At which biaxial strain in the (0001) plane does the mean nearest-neighbour distance of LiAlPI (P6_3mc) reach 2.400 Å, within 0.002 Å? Calculations with PBEsol in VASP answer this. The settings available for runs are -2, -1, 0, +1 and +2 %, and no others.

We start at +2 %. The result is 2.435 Å.

The current value is too high. The next setting follows from physics, because stretching a crystal usually moves its atoms apart. We choose 0 %. It yields 2.417 Å.

By a linear estimate, the target lies at about -1.9 %. The next run is at -2 %, the nearest available setting. It yields 2.399 Å.

This is within the tolerance of the target, 2.400 Å. The search ends here, after three runs.

The following table collects every run, in order of execution.

```
strain (%),mean nearest-neighbour distance (Å)
2,2.435
0,2.417
-2,2.399
```